One candidate at a time, vdW-DF-C09 calculations in SIESTA 5.4.2 are used to find which of 9 crystals of space group P-3m1 reaches a shear modulus of 34.12 GPa, to within 0.80 GPa.

The table below lists the mean nearest-neighbour distance for each candidate, as obtained in earlier calculations.

```
candidate  mean nearest-neighbour distance (Å)
CdAg2S2                                 2.6471
PtSeS                                   2.4800
Sc2Zn2S5                                2.4895
Ag2PbS2                                 2.6935
Mg3P2                                   2.6015
La2O3                                   2.4257
ZnNiBi2                                 2.6579
NiAuBi2                                 2.7399
HfSeS                                   2.6062
```

For crystals of space group P-3m1, a larger mean nearest-neighbour distance has mostly been found together with a lower shear modulus in earlier results. The next candidate was selected on this basis.

The first candidate is NiAuBi2. Its shear modulus comes out as 27.01 GPa. Since the result is too low, ZnNiBi2 follows, its mean nearest-neighbour distance being smaller at 2.6579 Å. It gives 33.79 GPa. This result meets the target of 34.12 GPa, so the crystal sought has been found, after two runs.